For CO2 (P3_221), the aim was to find the pressure at which the lattice parameter a reaches 4.027 Å, to within 0.005 Å. The calculations were made with SevenNet-l3i5+D3(BJ) in SevenNet 0.13.0. The calculations can only be carried out at 0, 2.5, 5, 7.5 and 10 GPa, so the answer is limited to these settings.

At 0 GPa, the first calculation gave 4.119 Å. With the result too high, I relied on the fact that pressure usually shortens the lattice parameters. That points towards 5 GPa, which gave 4.068 Å. Drawing a straight line through the last two results, one arrives at about 9.0 GPa. The closest setting available is 10 GPa, and it gave 4.017 Å. As the runs at 5 GPa and 10 GPa lie on either side of the target, the next run was at 7.5 GPa, between them, giving 4.042 Å. The search ends without a suitable setting. Between the neighbouring settings 7.5 GPa and 10 GPa, the results enclose 4.027 Å, yet both fall outside the tolerance. The nearest is 10 GPa, at 4.017 Å, and linear interpolation places the target at roughly 9.0 GPa.

For completeness, the table below gives every run, in the order in which it was carried out.

\begin{tabular}{lr}
\hline
pressure (GPa) & a (Å) \\
\hline
0 & 4.119 \\
5 & 4.068 \\
10 & 4.017 \\
7.5 & 4.042 \\
\hline
\end{tabular}